Which of 8 crystals that contain ytterbium has a volume per atom of 11.05 Å³, within 0.30 Å³? We calculated the volume per atom with LDA in VASP, one candidate at a time. The mean atomic mass of each candidate is already known and is listed below.

```json
[
  {"candidate": "YbAl3", "structure": "Cu3Au type", "mean atomic mass (u)": 63.5},
  {"candidate": "YbSn", "structure": "P4/mmm", "mean atomic mass (u)": 145.9},
  {"candidate": "YbB6", "structure": "Pm-3m", "mean atomic mass (u)": 34.0},
  {"candidate": "YbRh2", "structure": "cubic Laves", "mean atomic mass (u)": 126.3},
  {"candidate": "YbC2", "structure": "I4/mmm", "mean atomic mass (u)": 65.7},
  {"candidate": "YbSi2", "structure": "P6/mmm", "mean atomic mass (u)": 76.4},
  {"candidate": "YbB2", "structure": "P6/mmm", "mean atomic mass (u)": 64.9},
  {"candidate": "YbH3", "structure": "Fm-3m", "mean atomic mass (u)": 44.0}
]
```

Earlier results establish a tendency within crystals that contain ytterbium: those with a higher mean atomic mass mostly have a larger volume per atom. The candidates were chosen with this in mind. For YbSn, the first candidate, the calculation yields 24.38 Å³. To lower the result, we selected a crystal with a lower mean atomic mass: YbH3, at 44.0 u. Its calculation yields 7.61 Å³. A straight line through the two most recent results meets the target at a mean atomic mass near 64.9 u. The nearest remaining candidate, YbB2 with 64.9 u, gives 10.94 Å³. This agrees with the target of 11.05 Å³ within the tolerance, so this crystal is the one sought, identified after three runs.